We want to find the biaxial strain in the (11-20) plane at which TaNbC (P3m1) has a strain normal to the plane of -1.7 %, allowing a tolerance of 0.2 %. The calculations use PBE in SIESTA 5.4.2. Only the settings -3, -1.5, +1.5 and +3 % were available for the runs.

A first calculation at +1.5 % gives a value of -0.9 %. With the value too high, the choice of the next setting follows from the fact that a crystal that is stretched in a plane usually gets thinner across it. Accordingly, +3 % is tried next, and it yields -1.7 %. This is within the tolerance of the target, so the search ends here.